Calculations with MACE-MPA-0 in MACE 0.3.16 were used to establish at which share of N replaced by Se the lattice parameter a of ZrHfN2 (P-6m2) comes to 3.282 Å, with a tolerance of 0.005 Å. No settings other than 0, 5.56, 12.5 and 25 % are accessible in the calculations.

The first setting tested was 12.5 %, giving 3.256 Å. The value falls short of the target, and with a single point the direction of change is unknown. A second calculation at 0 % gave 3.178 Å. The change went the wrong way, so 25 % was calculated next, on the other side, giving 3.283 Å. This lies within the tolerance, and the search was completed. If exactly 3.282 Å is required, interpolation between the runs gives a setting of about 24.54 %.

The sequence of runs is reproduced in the table that follows.

```
share replaced (%)  a (Å)
12.5                3.256
0                   3.178
25                  3.283
```